Among 8 crystals with the rock-salt structure, the aim was to find one with a mean nearest-neighbour distance of 2.5485 Å within 0.0200 Å. The mean nearest-neighbour distance was calculated for one candidate at a time with PW91 in SIESTA.

Known values of the mean atomic mass for all candidates were as follows.

| candidate | mean atomic mass (u) |
|---|---|
| NbP | 62 |
| LaS | 85 |
| MgSe | 52 |
| AlAs | 51 |
| ZrSi | 60 |
| CrN | 33 |
| LaN | 76 |
| BaSe | 108 |

For crystals with the rock-salt structure, previous results indicated that a higher mean atomic mass was mostly accompanied by a larger mean nearest-neighbour distance. This trend was used to choose the next candidate. A first calculation for LaN yielded a mean nearest-neighbour distance of 2.6628 Å. As the last result was too high, the search moved to a lower mean atomic mass and took NbP (62 u), giving 2.5441 Å. This crystal was therefore the one sought, and the search ended.